At what strain along [010] under uniaxial stress does the minimum direct gap of ZnCdSeS (Pm) come to 0.848 eV, within 0.001 eV? This is settled by calculations with PBEsol in GPAW. All structures used here had previously been relaxed with r2SCAN. Runs could be performed at -2, -1, 0, +1 and +2 % and at no other settings.

The first run, at 0 %, gives 0.814 eV. With the value too low and only one run so far, a second run at -1 % is needed. It yields 0.775 eV.

A straight line through the last two runs reaches the target at about +0.9 %. The nearest available setting, +1 %, gives 0.848 eV. This falls within the tolerance, which concludes the search.

All runs are collected in the table below, in chronological order.

| strain (%) | minimum direct gap (eV) |
|---|---|
| 0 | 0.814 |
| -1 | 0.775 |
| 1 | 0.848 |